**Share of Zr replaced by Hf required for a target density in BaZr2SnO6 (Pmm2)**

The share of Zr replaced by Hf at which the density of BaZr2SnO6 (Pmm2) reaches 7.51 g/cm³, within 0.10 g/cm³, is sought by calculations with PBE in SIESTA 5.4.2. Runs are restricted to 0, 25, 50, 75 and 100 %.

The initial calculation is performed at 0 % and yields 5.89 g/cm³. The first run was made at one end of the available settings, and its value was too low. Only settings on one side remain, so 25 % was run next. It gave 6.40 g/cm³. The last two runs, joined by a straight line, point to about 79 %. The nearest setting that can be used is 75 %, where 7.45 g/cm³ is found. The tolerance is met, and the search is concluded after three runs.

The runs are summarized in the following table in order of execution.

| share replaced (%) | density (g/cm³) |
|---|---|
| 0 | 5.89 |
| 25 | 6.40 |
| 75 | 7.45 |